## Finding the strain along [001] under uniaxial stress at which HfO2 (P4_2/nmc) reaches a given uniaxial stress

In this exercise we look for the strain along [001] under uniaxial stress at which HfO2 (P4_2/nmc) has a uniaxial stress of 5.8 GPa, within 0.7 GPa. The calculations are done with PBEsol in SIESTA. In this exercise the calculations can be carried out only at the settings -2, -1, +1 and +2 %, so the answer must be chosen from among these values.

We begin at +1 % and obtain 3.1 GPa. At this stage the value is too low. It is known that more stretching needs more tensile stress, and so the setting +2 % should bring the value closer to the target. The run gives 6.0 GPa.

The result is within the tolerance of the target, so we stop here, having made two runs. Interpolation between the calculated points puts the setting for exactly 5.8 GPa at roughly +1.93 %.